### Search among films that contain molybdenum for a crystal with a set density of states near the Fermi level

It is to be found which of 11 films that contain molybdenum reaches a density of states near the Fermi level of 0.67 states/eV per atom to within 0.02 states/eV per atom. For this, PBEsol calculations in the unnamed plane-wave code are run on one candidate at a time.

Earlier calculations provide the mean nearest-neighbour distance of every candidate, as shown below.

| candidate | crystal structure | film | mean nearest-neighbour distance (Å) |
|---|---|---|---|
| TaWMo3(010) | Cm | 6.7 Å | 2.67 |
| Ti3Al2Mo(10-10) | P-3m1 | 3.9 Å | 2.63 |
| HfMoCN(11-20) | P3m1 | 8.9 Å | 2.10 |
| Ba2MoO4(001) | I4/mmm | 6.7 Å | 2.24 |
| TaV2MoC4(010) | C2/m | 6.0 Å | 2.00 |
| TiNi4Mo(110) | C2/m | 7.5 Å | 2.44 |
| WMo(010) | Imma | 8.9 Å | 2.65 |
| W3Mo(010) | Cmmm | 4.5 Å | 2.58 |
| AgMo(010) | P2_1/m | 8.2 Å | 2.51 |
| MoAs2(010) | C2/m | 4.9 Å | 2.54 |
| NiPtMo(100) | Imm2 | 5.4 Å | 2.49 |

Earlier results for films that contain molybdenum show that those with a larger mean nearest-neighbour distance mostly have a higher density of states near the Fermi level. This trend is used to guide the choice of candidates.

A first calculation was made for AgMo(010), giving 0.60 states/eV per atom. To bring the result up, a candidate with a larger mean nearest-neighbour distance is needed. The next calculation is for W3Mo(010), with a mean nearest-neighbour distance of 2.58 Å, and gives 0.99 states/eV per atom. A linear estimate from the last two results places the target near a mean nearest-neighbour distance of 2.52 Å. The closest remaining candidate is MoAs2(010), at 2.54 Å, for which 0.67 states/eV per atom was obtained. The target of 0.67 states/eV per atom is met by this crystal, so the search is ended here.